# Pressure required for a target Drude plasma energy in ZrRu (CsCl type)

The question is which pressure brings the Drude plasma energy of ZrRu (CsCl type) to 5.049 eV, with a tolerance of 0.020 eV. It is answered with PBEsol calculations in VASP. Results can be obtained for 0, 3, 6 and 12 GPa, and for no setting in between or beyond.

A first run at 0 GPa yields 4.952 eV. Starting from an extreme setting gave a value that is too low. That leaves settings on one side only, and the next run, with 6 GPa, gives 5.161 eV.

The last two runs define a straight line that meets the target at about 2.8 GPa. Running at the nearest available setting, 3 GPa, gives 5.062 eV. The value falls inside the tolerance, which ends the search.